## Finding the biaxial strain in the (0001) plane at which Co3Pt2 (P-3m1) reaches the wanted Sommerfeld coefficient

At which biaxial strain in the (0001) plane does the Sommerfeld coefficient of Co3Pt2 (P-3m1) come to 19.4 mJ/(K²·mol of atoms), within 0.1 mJ/(K²·mol of atoms)? We answer this with PBEsol+DMFT calculations in w2dynamics. The crystal structures were relaxed beforehand with PBEsol. The calculations assume a paramagnet at 600 K. Runs are possible only at -1.5, -0.75, 0, +0.75 and +1.5 %.

Starting at 0 % gives 17.7 mJ/(K²·mol of atoms). The value is too low, but a single run cannot tell which way to move. At +0.75 % we get 18.4 mJ/(K²·mol of atoms). A linear estimate from the last two runs puts the target near +1.82 %. We run at +1.5 %, the closest available setting, and get 19.4 mJ/(K²·mol of atoms). This is close enough to the target, and the search ends after three runs.

Summary of all runs so far, in the order they were made:

| strain (%) | Sommerfeld coefficient γ (mJ/(K²·mol of atoms)) |
|---|---|
| 0 | 17.7 |
| 0.75 | 18.4 |
| 1.5 | 19.4 |